For Al4SbAs2P (Pmm2), the strain along [100] under uniaxial stress is sought at which the minimum direct gap comes to 0.75 eV, with a tolerance of 0.01 eV. Each run is a PBEsol calculation in Quantum ESPRESSO 7.5. Calculations are available only at 0, +0.8, +1.6 and +2.4 %.

The search starts at 0 %, where the result is 0.70 eV.

A value that is too low at the extreme setting of the range leaves only one direction open. The search continued with +0.8 % and obtained 0.74 eV.

The result is close enough to 0.75 eV to lie within the tolerance, so the search stops here.